At which share of S replaced by Te does the band gap of MoSeS (single layer) come to 1.845 eV, within 0.020 eV? This is determined with HSE06@PBE in GPAW 26.7.0. Prior to these calculations, the structures were relaxed with r2SCAN. The accessible settings are limited to 0, 25, 50, 75 and 100 %.

A first run at 0 % gives 1.971 eV. The first run, at the limit of the available settings, gave too high a value. Only the settings on one side are left, and 25 % is tried next: 1.876 eV. The last step went the right way but not far enough, so the next run is at 75 %, further on. It gives 1.710 eV. The target lies between the results at 25 % and 75 %, so the next run is at 50 %, between them. It gives 1.831 eV. This meets the target within tolerance, which ends the search. By interpolation, the value would be exactly 1.845 eV at about 42.2 %.